At which share of Hf replaced by Ti does the band gap of HfO2 (P4_2/nmc) reach 3.245 eV within 0.060 eV? Determined by calculations with AM05 in Quantum ESPRESSO. Geometries come from a relaxation with PBEsol. Only the settings 0, 25, 50, 75 and 100 % are available for runs.

At 100 % the value is 2.420 eV.
50 % is tried next, as the first run, made at the outermost setting, came out too low and left settings on one side only. Result: 3.251 eV.
That matches 3.245 eV within tolerance, and the search stops here, after two runs.
Exactly 3.245 eV lies at about 50.4 %, interpolated between runs.